## Search over share of Si replaced by Sn for a chosen Young's modulus in Si (diamond)

Aim: find the share of Si replaced by Sn at which Si (diamond) has a Young's modulus of 94 GPa, within 4 GPa. Calculations with PBEsol in VASP. The calculations can be done at 0, 37.5, 50, 75 and 100 % and at no other settings.

First run at 100 %: 56 GPa. The starting setting was the end of the available range, and its value was too low. The search can move in one direction only. Next: 50 %, giving 95 GPa. That meets the target 94 GPa within tolerance. Search stopped after two runs.